Finding the biaxial strain in the (001) plane at which LaYAl2O6 (Imm2) reaches a wanted minimum direct gap

We look for the biaxial strain in the (001) plane at which LaYAl2O6 (Imm2) has a minimum direct gap of 4.196 eV (to within 0.005 eV), using PBEsol in SIESTA. Structural relaxation was done separately, with PBE. Runs can be performed at 0, +0.5, +1 and +1.5 %, but not at any intermediate setting.

We start at 0 %, which gives 4.098 eV. Starting from an extreme setting, the first result came out too low. This leaves the settings on one side only, and the next run, with +1 %, yields 4.167 eV. Fitting a straight line to the last two runs gives about +1.42 %. Running at +1.5 %, the nearest setting, yields 4.197 eV. This is within the tolerance, so the search ends here after three runs.